We want the volume per atom of KBrO3 (R3m) at 18.799 Å³, within 0.009 Å³. Calculations with PBE in the unnamed code tell us which strain along [1-100] under uniaxial stress achieves this. The answer has to come from a fixed set of settings, because runs are possible only at 0, +0.8, +1.6 and +2.4 %.

We begin at +2.4 %, which gives 18.924 Å³. So far the result is too high. We know that stretching a crystal usually gives it more volume. This points us to +0.8 %, and the run there gives 18.801 Å³. That value lies close enough to the target, 18.799 Å³, and we stop after two runs.